# Selecting among crystals of space group I4_1/amd by their formation energy

Our target is a formation energy of -0.59 eV/atom, within 0.05 eV/atom, among 9 crystals of space group I4_1/amd. Candidates are calculated one at a time with PBEsol in VASP 6.6.1. Each candidate's mean nearest-neighbour distance is already available from earlier calculations, and we list these values here.

<table>
<tr><th>candidate</th><th>mean nearest-neighbour distance (Å)</th></tr>
<tr><td>V2N</td><td>1.9304</td></tr>
<tr><td>BiVO4</td><td>1.8279</td></tr>
<tr><td>CsReO4</td><td>1.9677</td></tr>
<tr><td>BaLi2O2</td><td>1.9740</td></tr>
<tr><td>LiFeO2</td><td>1.9504</td></tr>
<tr><td>CaCrS4</td><td>2.1927</td></tr>
<tr><td>Ti2N</td><td>2.0311</td></tr>
<tr><td>CaCrSe4</td><td>2.3210</td></tr>
<tr><td>CaCrO4</td><td>1.7667</td></tr>
</table>

Earlier work on crystals of space group I4_1/amd shows that their mean nearest-neighbour distance and formation energy mostly rise together: a larger mean nearest-neighbour distance tends to mean a higher formation energy. This informs our choice.

The first candidate is CaCrS4, with a formation energy of -0.81 eV/atom. The result falls short of the target, which points to a larger mean nearest-neighbour distance. We therefore take CaCrSe4 (2.3210 Å) and obtain -0.61 eV/atom. This is close enough to -0.59 eV/atom to satisfy the tolerance, and we take this crystal as the result.